# How the biaxial strain in the (001) plane changes the band gap of BaTe2 (I4/mcm)

The target is a band gap of 0.332 eV for BaTe2 (I4/mcm). A deviation of up to 0.008 eV is acceptable. We change the biaxial strain in the (001) plane and calculate with PBEsol in GPAW. Keep in mind that only a few settings are available. They are -1, 0, +1 and +2 %.

We begin at -1 %. The first run gives 0.161 eV. A result that is too low at the outermost setting leaves only one direction open. The subsequent run therefore used +1 %, for which the value was 0.279 eV. The last two runs define a straight line. That line hits the target near +1.9 %. We run at +2 %, the nearest setting, and obtain 0.328 eV. We have hit the target within the tolerance. The search is over.